Calculations with HSE06, run in VASP, are used to find the strain along [100] under uniaxial stress that gives HgCdTe2 (Pmc2_1) a minimum direct gap of 0.59 eV within 0.01 eV. Structural relaxation had been carried out earlier with r2SCAN, not with the method of these calculations. Only the settings 0, +1.2, +2.4 and +3.6 % are available for runs.

Starting at +3.6 %, the result is 0.56 eV. Since the first run was made at an extreme setting and returned a value that was too low, the search can continue in one direction only. The next run used +1.2 % and gave 0.62 eV. From a straight line through the last two points, about +2.4 % is expected to meet the target. The nearest setting is +2.4 %, and it gives 0.59 eV. This agrees with the target of 0.59 eV within the tolerance. The search stops.